This search looks for the pressure at which the band gap of CaSe (rock salt) equals 2.18 eV, to within 0.02 eV. All runs are done with PBE in the unnamed code. Only -2, -1, 0, 0.3, 0.7, 1.5, 3, 5, 7.5 and 10 GPa are possible as settings for the runs.

At 0 GPa, the first value is 2.08 eV.

The value lies below the target. Since the direction is not yet known, a second run follows at 0.3 GPa. It gives 2.07 eV.

Drawing a straight line through the last two results puts the target near −3.00 GPa. The next run is at −2 GPa, the nearest setting available, and gives 2.18 eV.

That lies within the tolerance around the target of 2.18 eV. The search stops here.